### Finding a crystal with a set mean nearest-neighbour distance among crystals with the cubic perovskite structure

The target is a mean nearest-neighbour distance of 2.2889 Å, within 0.0200 Å. The candidates are 10 crystals with the cubic perovskite structure. Each run uses PBE+SOC in SIESTA 5.4.2 on one candidate.

The mean atomic mass is known for all candidates. The table lists it.

| candidate | mean atomic mass (u) |
|---|---|
| SrTiO3 | 36.70 |
| CsPbBr3 | 115.96 |
| CsHgF3 | 78.10 |
| BaSnO3 | 60.81 |
| CsCdF3 | 60.46 |
| CsCaF3 | 46.00 |
| BaTiO3 | 46.64 |
| BaZrO3 | 55.31 |
| CsPbF3 | 79.42 |
| RbCdF3 | 50.97 |

For crystals with the cubic perovskite structure, earlier results link mean atomic mass and mean nearest-neighbour distance. A higher value of one mostly comes with a higher value of the other. The choice of candidates follows this. Candidate 1 is BaTiO3, with a mean nearest-neighbour distance of 2.1798 Å. The result is too low. So the search turns to a higher mean atomic mass. The choice is BaZrO3, at 55.31 u. Its result is 2.2925 Å. The tolerance is met. The search ends after two runs.